The question here is which of 11 crystals of space group I4mm has a density of 7.695 g/cm³, to within 0.200 g/cm³. I calculated the density of the candidates one after another with MACE-MPA-0, using MACE 0.3.16.

For all candidates the mean atomic mass is available beforehand. I list it in the following table.

| candidate | mean atomic mass (u) |
|---|---|
| AlBiTeO2 | 79.11 |
| CaYAlO4 | 31.42 |
| TiAl2Co2 | 43.94 |
| SrPCl | 51.35 |
| Al2NiCuRu | 55.45 |
| K3NaBr2O | 45.16 |
| ScAlGaN3 | 30.61 |
| ZrHfNbN3 | 67.44 |
| ZrTi3NbN5 | 39.78 |
| TiAlCo | 44.59 |
| BaHfCuO4 | 63.34 |

Within crystals of space group I4mm, earlier calculations show that the density mostly rises together with the mean atomic mass, such that a higher mean atomic mass means a higher density. The search followed this trend.

I began with Al2NiCuRu and found a density of 7.076 g/cm³. This is too low, so I turned to a crystal with a higher mean atomic mass: BaHfCuO4, whose mean atomic mass is 63.34 u. It gave 7.599 g/cm³. With this result inside the tolerance, I identified this crystal as the one sought.